At which share of Si replaced by Ga does the lattice parameter a of ZrNi2Si2 (I4/mmm) equal 3.772 Å, within 0.003 Å? Calculations with HSE06 in the unnamed code settle it. Settings are fixed in advance. They are 0, 5.56, 10 and 25 %, and runs are possible at these only.

A first calculation at 25 % gives 3.810 Å. No setting lies past the one used first. That first value was too high. The search can therefore move in one direction only. It moves to 5.56 %, which gives 3.764 Å. The last two runs suggest, on a straight line, a setting of about 8.9 %. The nearest available one is 10 %. At 10 %, the value is 3.773 Å. The run at 10 % gives 3.773 Å. That meets the target of 3.772 Å. The search took three runs.

The following table gathers every run from the text. Each appears in the order it was made.

```
share replaced (%)	a (Å)
25	3.810
5.56	3.764
10	3.773
```